### Screening crystals that contain selenium for a target band gap

This search looks for a crystal with a band gap of 2.68 eV, within 0.05 eV, among 8 crystals that contain selenium. The band gap is calculated with PBE0 in PySCF, one candidate at a time. The crystal structures were relaxed beforehand with PBE. The search uses the known mean atomic mass of each candidate, given below.

| candidate | structure | mean atomic mass (u) |
|---|---|---|
| ZnSe | wurtzite | 72 |
| Cd2HgSeS2 | P3m1 | 95 |
| Cd2SeS | P3m1 | 84 |
| GeSn2Te2Se | P-3m1 | 107 |
| LiSbTeSe | P3m1 | 84 |
| HgSe | wurtzite | 140 |
| ZnCd3Se4 | P-43m | 90 |
| CdSe | wurtzite | 96 |

The choice of candidates is guided by earlier results for crystals that contain selenium. In these, the band gap is mostly smaller when the mean atomic mass is higher.

1. Candidate one is HgSe. It yields 0.00 eV.
2. The value is too low. ZnSe is calculated next, because its mean atomic mass of 72 u is lower. The result is 2.70 eV.

This is the crystal the search was looking for. It was found after two runs.